At which pressure the volume per atom of W2Te2SeS (P3m1) comes to 21.307 Å³, within 0.040 Å³, is settled here by calculations with rev-vdW-DF2 in Quantum ESPRESSO. Within this work, runs are possible at 0, 0.5, 1 and 2 GPa and at no other settings.

At 0 GPa, the first run yields 22.141 Å³. It is known that pressure lowers the volume per atom. With the present value too high, the next run therefore uses 1 GPa, which yields 21.668 Å³. The last two runs, joined by a straight line, place the target at about 1.76 GPa. At 2 GPa, the nearest setting to that, the result is 21.289 Å³. Since this result is close enough to the target of 21.307 Å³, the search ends.